**Tuning the lattice parameter a of Cd2BrCl3 (P3m1) by share of Cd replaced by Zn**

We search for the share of Cd replaced by Zn that brings the lattice parameter a of Cd2BrCl3 (P3m1) to 3.6093 Å, with a tolerance of 0.0100 Å. Each run uses PBE+D3(BJ) in the unnamed code. Only the settings 0, 25, 50, 75 and 100 % are available for runs.

The first run, at 0 %, gives 3.8921 Å.

The first result, taken at an end of the range, was too high. This leaves only one direction open. Running with 25 % gives 3.8159 Å.

From the last two runs, a linear estimate gives roughly 93 %. The nearest setting is 100 %, with a result of 3.6078 Å.

The value is close enough to the target, so the search ends after three runs.